# Screening crystals that contain zinc by their minimum direct gap

The task is to find, among 8 crystals that contain zinc, one with a minimum direct gap of 0.378 eV (within 0.050 eV). Candidates are calculated one by one using vdW-DF2 in SIESTA.

From earlier calculations, we already know the mean nearest-neighbour distance of every candidate. The table lists them.

```
candidate	mean nearest-neighbour distance (Å)
Mg3Zn5O8 (C2)	1.998
Zn3CdSe2S2 (P3m1)	2.491
Li2ZnCdF6 (R3)	1.996
ZnO (zinc blende)	2.039
Mg3Zn5O8 (Amm2)	1.999
ZnSnO2 (P4mm)	2.135
MgZn3Se2S2 (P3m1)	2.474
Mg3Zn5O8 (Cm)	1.996
```

Among crystals that contain zinc, a larger mean nearest-neighbour distance has mostly gone with a smaller minimum direct gap in earlier results. That guides the choice here.

1. We start with MgZn3Se2S2 and get 1.243 eV.
2. That is above the target. A crystal with a larger mean nearest-neighbour distance should help, so Zn3CdSe2S2 (2.491 Å) is next, giving 0.383 eV.

This is the crystal we were looking for, so the search stops here.